We vary the pressure for HfTaGeO6 (Imm2). The goal is a lattice parameter c of 10.434 Å, within 0.020 Å. The calculations use PBEsol in VASP 6.6.1. The calculations can be done only at 0, 5, 10 and 15 GPa.

The first run is at 0 GPa. It gives 10.468 Å.

So far the result is too high. Since pressure usually shortens the lattice parameters, we move to 5 GPa. The result is 10.388 Å. No setting meets the tolerance. The neighbouring settings 0 GPa and 5 GPa bracket the target of 10.434 Å. The closest result comes from 0 GPa and is 10.468 Å. A straight line between the two results gives about 2.1 GPa for the target.